### Which share of As replaced by P gives BAs (wurtzite) the wanted lattice parameter c

We search for the share of As replaced by P that brings the lattice parameter c of BAs (wurtzite) to 5.35 Å, allowing 0.01 Å, using PBEsol in the unnamed code. The available runs cover 0, 25, 50, 75 and 100 % and no other settings.

At 25 %, the first result is 5.48 Å.
This is too high, and one run does not show which way to go. A second run at 75 % gives 5.34 Å.
This is within the tolerance, so the search stops here.